# Screening crystals that contain iodine for a target formation energy

Problem: which of 12 crystals that contain iodine has a formation energy of -0.800 eV/atom, within 0.040 eV/atom? The formation energy is calculated for one candidate at a time with r2SCAN in VASP 6.6.1. From earlier calculations we already have the mean nearest-neighbour distance for every candidate:

| candidate | structure | mean nearest-neighbour distance (Å) |
|---|---|---|
| Cs2Pb2IBr5 | I4/mmm | 3.236 |
| Cs2GaAuI6 | P4/mmm | 3.095 |
| CsSnIBr2 | Amm2 | 3.175 |
| Rb2SnI4BrCl | I4mm | 2.996 |
| NaPbI3 | cubic perovskite | 3.420 |
| PdPtPI | P3m1 | 2.595 |
| CsSnI2Cl | P4/mmm | 3.197 |
| CsAg2I2Br | Cmcm | 2.987 |
| Mg2AsI | R3m | 2.604 |
| KICl2 | R-3m | 2.781 |
| SnPbI2F2 | P4mm | 2.798 |
| BiSI | Pnma | 2.796 |

Among crystals that contain iodine, earlier results show that the formation energy is mostly lower where the mean nearest-neighbour distance is larger. This rule guides the search.

For NaPbI3, the first candidate, the result is -0.956 eV/atom.

As the value falls short of the target, the next candidate should have a smaller mean nearest-neighbour distance. This is Cs2Pb2IBr5, at 3.236 Å, which gives -1.546 eV/atom.

Contrary to expectation, Cs2Pb2IBr5 takes us further from the target, a sign that mean nearest-neighbour distance is not all that counts. We continue searching. To bring the value up, the next candidate has a smaller mean nearest-neighbour distance: KICl2 (2.781 Å). It returns -1.249 eV/atom.

Too low, then. Next is PdPtPI, whose mean nearest-neighbour distance of 2.595 Å is smaller, and it yields -0.106 eV/atom.

To bring the result down, the search picks a crystal with a larger mean nearest-neighbour distance: Mg2AsI (2.604 Å). It gives -0.801 eV/atom.

Here we have found the crystal in question, and no further run is needed.